Calculations with PET-OMat-S in UPET 0.3.1 are run on one candidate at a time to find which of 11 crystals that contain boron has a transverse speed of sound of 2.220 km/s, within 0.100 km/s.

Before any calculation of the target property, the mean atomic mass of every candidate was already available, as listed below.

| candidate | structure | mean atomic mass (u) |
|---|---|---|
| AlIn2B2Sb5 | C222_1 | 88.7 |
| Ca2LiMg2B3N6 | Fmmm | 18.0 |
| B4PN3 | Pm | 14.5 |
| MnFeB8 | C2/m | 19.7 |
| AlBPN | P3m1 | 20.7 |
| GaInBN3 | Imm2 | 39.6 |
| GaB4P5 | Cm | 26.8 |
| Zr2BC | P-3m1 | 51.3 |
| BP | zinc blende | 20.9 |
| Al2BAsP2 | I-4m2 | 33.6 |
| Al3BAsP3 | Pmm2 | 32.4 |

Since earlier results for crystals that contain boron show that those with a higher mean atomic mass mostly have a lower transverse speed of sound, the mean atomic mass served as a guide in choosing the next candidate.

Calculating B4PN3 first yields a transverse speed of sound of 8.550 km/s. The result is too high. A crystal with a higher mean atomic mass is chosen next, namely AlIn2B2Sb5, with 88.7 u, and the calculation gives 2.251 km/s. This crystal is therefore the one the search was looking for, found after two runs.